Among 10 crystals that contain lithium, the target is a shear modulus of 58.27 GPa to within 4.00 GPa. Calculations use PBEsol in the unnamed code and treat one candidate at a time. The table below lists the volume per atom of every candidate, taken from earlier calculations.

```
candidate	structure	volume per atom (Å³)
Li2TaNbO6	R3	10.507
Na3Li3CdBr8	C2/m	24.654
Li2CdSiO4	Pmn2_1	10.956
Li4CuAuSb2	R3m	16.228
LiYS2	I-42d	24.767
LiTaO3	R-3c	10.598
Li6CdBr8	Fm-3m	21.651
LiTiCo6C2	P4/mmm	10.061
Sr3LiAsO6	R-3c	12.855
Li7NbO6	R3	9.134
```

The search draws on a trend seen earlier for crystals that contain lithium: a larger volume per atom mostly comes with a lower shear modulus.

We start with Li6CdBr8: 15.70 GPa. To bring the value up, Sr3LiAsO6 is chosen for its smaller volume per atom of 12.855 Å³. It yields 59.57 GPa. This crystal meets the target of 58.27 GPa, and the search stops here.